For Bi2TeSe2 (single layer), where does the electron affinity hit 4.96 eV, to within 0.02 eV, as we vary the biaxial strain in its plane? We find out with PBE in GPAW. We're limited here, because the only settings available for a run are -1.5, -0.75, 0, +0.75 and +1.5 %.

The first run is at 0 %, and it comes out at 4.86 eV. That is too low, and from a single run we can't tell which way to move, so the second run goes at −0.75 %. It gives 4.77 eV. A straight line through the last two runs reaches the target at about +0.83 %. The nearest setting we can use is +0.75 %, and it gives 4.95 eV. That is close enough, and with three runs made the search is finished.